At which pressure does the minimum direct gap of HfSi2GeO8 (Imm2) come to 2.660 eV, to within 0.030 eV? This question is addressed through AM05 calculations carried out in SIESTA 5.4.2. Before the present calculations, PBEsol had been used to relax the crystal structures. The available settings are limited to 0, 5, 10 and 20 GPa, and calculations at intermediate values are not possible.

The initial run was made at 0 GPa and produced 2.512 eV.

The starting setting was the most extreme one available. Its value fell short of the target. Settings on the far side do not exist, so the search moved the other way. With 10 GPa, the value is 2.818 eV.

A linear estimate from the last two results places the target at about 4.8 GPa. The run was made at 5 GPa, the closest setting available, and yielded 2.673 eV.

This value agrees with the target of 2.660 eV within the tolerance, and the search ends here.